We want to find the biaxial strain in the (001) plane at which LaSe (rock salt) has a volume per atom of 28.233 Å³, within 0.040 Å³. The runs are done with PBEsol in CP2K 2026.2. Keep in mind that calculations are available only at 0, +0.5, +1 and +1.5 %, so the answer has to be one of these settings.

We start at 0 % and obtain 27.760 Å³. So far the result is too low. Recall that stretching a crystal usually gives it more volume. Following that, we try +0.5 % next and obtain 28.009 Å³. From the last two runs, a linear estimate gives roughly +0.95 %. The closest available choice is +1 %, where we find 28.259 Å³. The target is met within the tolerance, and the search is complete.